## Selecting among crystals of space group C2 by formation energy

Among 9 crystals of space group C2, the search looks for one with a formation energy of -0.660 eV/atom, within 0.100 eV/atom. Each candidate is calculated separately with PBE in CP2K.

The known mean atomic mass of the candidates is as follows.

```
candidate      mean atomic mass (u)
Ge2SnO6                        40.0
TiMoN                          52.6
LaScSi2O7                      32.0
MgZnCd4O6                      52.9
Ta5O12                         64.5
Si3SeO8                        24.3
TiTaSi3Ge                      64.3
Zr3Hf3Si2O16                   46.7
Na2AlInSi4O12                  24.6
```

Among crystals of space group C2, a higher mean atomic mass mostly goes with a higher formation energy, according to earlier results. This guides the choice of candidates.

The first candidate is Na2AlInSi4O12, with a formation energy of -2.574 eV/atom. Too low. The next candidate, TiTaSi3Ge, has a higher mean atomic mass of 64.3 u and gives -0.417 eV/atom. Since the value is above the target, a crystal with a lower mean atomic mass is chosen next. This is MgZnCd4O6, at 52.9 u, and it gives -1.260 eV/atom. The search ends without a match. Based on the results so far and the rule that guided the search, the wanted crystal should have a mean atomic mass between 52.9 u and 64.3 u, but none of the untried candidates falls in this range. The closest result came from TiTaSi3Ge, with -0.417 eV/atom.